Which of 13 films that contain silicon has a work function of 4.06 eV, within 0.06 eV? The work function is calculated with r2SCAN in the unnamed code, one candidate at a time. The mean nearest-neighbour distance of each candidate is known from earlier calculations:

```
candidate,crystal structure,film,mean nearest-neighbour distance (Å)
CoIrSiGe(100),P2_1,9.2 Å,2.306
ZrHfSi2(001),–,"12 Å, Zr at the surface",2.545
CoNiSiGe(010),Pmc2_1,11.6 Å,2.257
ZrTiSi4(110),F222,8.6 Å,2.517
NbSiC2(10-10),P6_3mc,5.5 Å,1.879
Zr3Ti3SiGe2(10-10),P-62m,12.1 Å,2.656
LaCoSi(100),P4/nmm,10.0 Å,2.460
MoSi2(110),I4/mmm,13.5 Å,2.552
MoSiC2(11-20),P3m1,4.6 Å,1.860
MoSiSn(0001),P3_212,7.0 Å,2.551
Y2AlSi2(100),Immm,12.2 Å,2.667
ZrTaIr2Si2(100),Pmn2_1,5.8 Å,2.470
NiSi2(111),fluorite,15.6 Å,2.310
```

Previous results for films that contain silicon suggest a link: a larger mean nearest-neighbour distance mostly comes with a smaller work function. The choice of candidates follows this. The first candidate is MoSiSn(0001). Its work function comes out as 4.29 eV. Too high. The search moves to a larger mean nearest-neighbour distance and takes Zr3Ti3SiGe2(10-10) (2.656 Å). Its result is 3.51 eV. By a linear estimate from the last two results, the target lies near a mean nearest-neighbour distance of 2.582 Å. The closest candidate left is MoSi2(110) (2.552 Å). It gives 4.10 eV. That settles it: this is the crystal that was looked for.